## A crystal with a chosen band gap among crystals with the wurtzite structure

The goal here is to find, among 11 crystals with the wurtzite structure, one with a band gap of 3.02 eV, within 0.20 eV. Candidates were calculated one after another with PBEsol0 in PySCF 2.15.1. Structures were relaxed with PBEsol first, and the properties were then calculated on those fixed structures with a different method.

The table below gives the mean atomic mass of each candidate, which is known beforehand.

\begin{tabular}{lr}
\hline
candidate & mean atomic mass (u) \\
\hline
CdSe & 96 \\
BN & 12 \\
GaAs & 72 \\
AgCl & 72 \\
CdTe & 120 \\
LiBr & 43 \\
SiC & 20 \\
ZnTe & 96 \\
AlAs & 51 \\
GaN & 42 \\
AlN & 20 \\
\hline
\end{tabular}

Among crystals with the wurtzite structure, a higher mean atomic mass has mostly gone with a smaller band gap in earlier results, and the search uses this.

The search begins with AlN, which gives 6.34 eV. That is too high, so a crystal with a higher mean atomic mass comes next: GaAs, with a mean atomic mass of 72 u. It gives 1.79 eV. A straight-line estimate through the last two results lands at a mean atomic mass of about 58 u. Since AlAs, at 51 u, is closest among the rest, it was run next and gave 3.04 eV. That settles it. This crystal is the one looked for, after three runs in total.